# Choosing the biaxial strain in the (110) plane at which La2CoO4 (I4/mmm) attains a required in-plane stress

This section looks for the biaxial strain in the (110) plane at which the in-plane stress of La2CoO4 (I4/mmm) comes to 4.0 GPa (to within 0.4 GPa). The calculations use PBE in VASP. Calculations can be run only at the following settings: -2, -1, +1 and +2 %.

We begin at +1 %, which gives 2.1 GPa. So far the result is too low. Given that more stretching needs more tensile stress, the setting on the side indicated is +2 %, and it yields 4.0 GPa. That is close enough to the target to count, and the search ends here.